To find the biaxial strain in the (010) plane at which the in-plane stress of Ni3PdSi2Ge2 (Pm) comes to 0.838 GPa (within 0.100 GPa), I did a series of PBE calculations with the unnamed code. Runs are possible at -1.5, -0.75, +0.75 and +1.5 % and at no setting in between.

I started at −0.75 %, which gave −1.321 GPa. With the current value too low, and given that more stretching needs more tensile stress, the sensible next step was +1.5 %. It produced 1.172 GPa. The results at −0.75 % and +1.5 % bracket the target, so +0.75 % came next. That gave 0.859 GPa. That was close enough, so the search ended after three runs.